Calculations with PBE+D3(BJ) in Quantum ESPRESSO are made, candidate by candidate, to find which of 10 crystals of space group Cm reaches a band gap of 1.207 eV within 0.100 eV. The geometries used here were obtained from an earlier relaxation with PBEsol. The table below lists the known mean atomic mass of each candidate.

| candidate | mean atomic mass (u) |
|---|---|
| Al2GaInO6 | 33.45 |
| Si3GeSnC3 | 38.95 |
| CsRbK2Se6 | 77.04 |
| Al2InN3 | 35.13 |
| GaIn4As5 | 90.36 |
| Li4SiGeO6 | 18.71 |
| AlGa2InO6 | 37.72 |
| Al3GaInBP6 | 38.51 |
| Mg5ZnO6 | 23.57 |
| Al4GaAs5 | 55.23 |

A trend is known from earlier results for crystals of space group Cm: a higher mean atomic mass mostly goes with a smaller band gap. It is applied here to guide the choice.

1. Calculation of the first candidate, Al2GaInO6, yields 2.779 eV.
2. A higher mean atomic mass is sought because the last value is too high. The candidate Al4GaAs5 (55.23 u) is taken and gives 1.272 eV.

This is the crystal that was looked for. The search is concluded after two runs.